The target is an electron affinity of 3.93 eV, within 0.06 eV, and the candidates are 10 films with (11-20) faces. Calculations with PBEsol in Quantum ESPRESSO 7.5 are run for one candidate after another. Earlier calculations provide the band gap for every candidate, as shown in the following table.

| candidate | crystal structure | film | band gap (eV) |
|---|---|---|---|
| GaIn2AsP2(11-20) | P3m1 | 6.2 Å | 0.456 |
| LaYS3(11-20) | P3m1 | 9.0 Å | 2.163 |
| AlGaSbP(11-20) | P3m1 | 16.4 Å | 0.384 |
| AlInSbAs(11-20) | R3m | 6.5 Å | 0.198 |
| AlGaInN3(11-20) | P3m1 | 9.8 Å | 1.030 |
| InAuSe2(11-20) | R3m | 6.5 Å | 0.377 |
| AlGaInP3(11-20) | P3m1 | 7.9 Å | 1.268 |
| BaSrHgAs2(11-20) | P3m1 | 4.6 Å | 0.745 |
| CuCl(11-20) | wurtzite | 7.4 Å | 1.362 |
| GaSb(11-20) | wurtzite | 4.3 Å | 1.262 |

In earlier results for films with (11-20) faces, the electron affinity mostly falls as the band gap rises, so that a larger band gap goes with a smaller electron affinity. The candidates are chosen accordingly.

The first calculation is for LaYS3(11-20). Its electron affinity comes out as 2.72 eV. The last result falls short of the target, so AlGaInN3(11-20) is calculated next, with a smaller band gap of 1.030 eV. It gives 4.36 eV. The last two results, joined by a straight line, meet the target at a band gap of about 1.327 eV. Of the remaining crystals, CuCl(11-20) (1.362 eV) is closest. It gives 4.00 eV. At this point the workflow stops. The rule used to choose candidates, together with the results gathered, places the wanted band gap between 1.362 eV and 2.163 eV. None of the candidates not yet computed has a value in that interval, so no further run is started. The nearest result was that of CuCl(11-20), 4.00 eV.